This search addresses the share of Cu replaced by Ag at which CuSbS2 (Pnma) attains a lattice parameter c of 14.61 Å (tolerance 0.05 Å), using VASP 6.6.1 at the PBEsol level. No settings other than 0, 25, 50, 75 and 100 % were available for the calculations.

An initial run at 100 % yields 15.24 Å.

The value from the first run at an extreme setting was found to be too high, which left settings on one side only. 50 % was taken next and gave 14.64 Å. This result is within the tolerance, so the search was concluded.